For CuIrWMo (Pmm2), the aim is a density of 16.46 g/cm³ within 0.05 g/cm³. The pressure is varied, and each setting is calculated with r2SCAN in VASP 6.6.1. We were able to run the calculations at 0, 5, 10 and 20 GPa, and at no other settings.

A first calculation at 5 GPa gives a value of 15.75 g/cm³.

Because pressure raises the density, a result that is too low tells us which side of the range to try next. We therefore choose 20 GPa and obtain 16.45 g/cm³. The search is therefore complete after two runs.